Target: a volume per atom of 18.01 Å³ for AlBAs2 (R3m), within 0.06 Å³. The biaxial strain in the (0001) plane is varied in PET-MAD-S 1.6+D3(BJ) runs with UPET. The only available settings are -2, -1, 0, +1 and +2 %.

First run at +1 %: 18.28 Å³.

Stretching a crystal usually gives it more volume. With the current value too high, the next setting is 0 %, which yields 18.01 Å³. That is close enough to the target of 18.01 Å³, and the search stops after two runs.